### Finding the strain along [0001] under uniaxial stress that gives GaN (wurtzite) a set phonon-limited hole mobility at 300 K along the stress

We want to find the strain along [0001] under uniaxial stress at which the phonon-limited hole mobility at 300 K along the stress of GaN (wurtzite) reaches 284.72 cm²/(V s), within 10.00 cm²/(V s). We answer this with calculations using PBEsol in Quantum ESPRESSO. For the mobility, the bands were fitted to HSE06 in VASP, and the electron–phonon couplings come from a GGA in Quantum ESPRESSO. Only the following settings are possible for the runs: -3, -2, -1 and 0 %.

At 0 %, the first run gives 49.56 cm²/(V s). The search started at one end of the range, and the result was too low. That leaves only the settings on one side. I chose −2 % for the next run. The result was 254.74 cm²/(V s). The last step went the right way, but not far enough. So we go further, to −3 %. This gives 290.98 cm²/(V s). So the target of 284.72 cm²/(V s) is met within the tolerance. It took three runs.